This search asks which of 11 crystals with the zinc-blende structure reaches an effective hole mass of 0.36 mₑ, with a tolerance of 0.01 mₑ. The calculations use SCAN in VASP 6.6.1 and treat the candidates one by one. For each candidate we also know the minimum direct gap from previous calculations. These values are collected in the following table.

| candidate | minimum direct gap (eV) |
|---|---|
| SiC | 5.1 |
| BAs | 3.6 |
| AlAs | 2.5 |
| ZnSe | 1.8 |
| GaAs | 0.7 |
| InP | 1.0 |
| AlSb | 1.8 |
| GaP | 2.2 |
| AlP | 3.9 |
| CdSe | 0.9 |
| GaN | 2.0 |

We can let earlier results guide the search. Among crystals with the zinc-blende structure, those with a larger minimum direct gap have mostly also shown a larger effective hole mass.

For SiC, the first candidate, the result is 0.47 mₑ. Since the result is too high, the next candidate should have a smaller minimum direct gap. BAs, at 3.6 eV, gives 0.23 mₑ. Estimate by straight line: minimum direct gap ≈ 4.4 eV. Next AlP (3.9 eV): 0.36 mₑ. Since this result falls within the tolerance, we have found the crystal that matches 0.36 mₑ, after three runs.